Selecting crystals of space group P2/m by their transverse speed of sound

Among 14 crystals of space group P2/m, we searched for one with a transverse speed of sound of 4.380 km/s to within 0.100 km/s. Each candidate was calculated in turn with MACE-MPA-0 as implemented in MACE.

The following table reports, for each candidate, the mean nearest-neighbour distance obtained in earlier calculations.

\begin{tabular}{lr}
\hline
candidate & mean nearest-neighbour distance (Å) \\
\hline
TaNbAs4 & 2.617 \\
TiMo3N4 & 2.153 \\
Sc5InN6 & 2.246 \\
Hf3NbO8 & 2.086 \\
Co5Si3Ge2 & 2.381 \\
NaLiNi2O4 & 1.995 \\
TaNb2VO8 & 1.974 \\
SiGeSn2O8 & 1.900 \\
HfTaC2 & 2.259 \\
YSc2AlN4 & 2.234 \\
Pb8TeSe6S & 3.102 \\
CrNiPdPt & 2.667 \\
Co2PtRuSi8 & 2.335 \\
Hf2TiVN4 & 2.175 \\
\hline
\end{tabular}

Among crystals of space group P2/m, a larger mean nearest-neighbour distance mostly goes with a lower transverse speed of sound, according to earlier results. We use this to guide the search. Pb8TeSe6S was calculated first and gave a transverse speed of sound of 1.661 km/s. To raise the result, the next candidate needed a smaller mean nearest-neighbour distance. Co2PtRuSi8, with 2.335 Å, gave 2.307 km/s. The value was too low. The next candidate, TaNb2VO8, has a smaller mean nearest-neighbour distance of 1.974 Å, and it gave 3.159 km/s. The last result fell short of the target. We therefore moved to a smaller mean nearest-neighbour distance and calculated SiGeSn2O8 (1.900 Å), obtaining 4.327 km/s. It is therefore the crystal that was looked for. The search required four runs.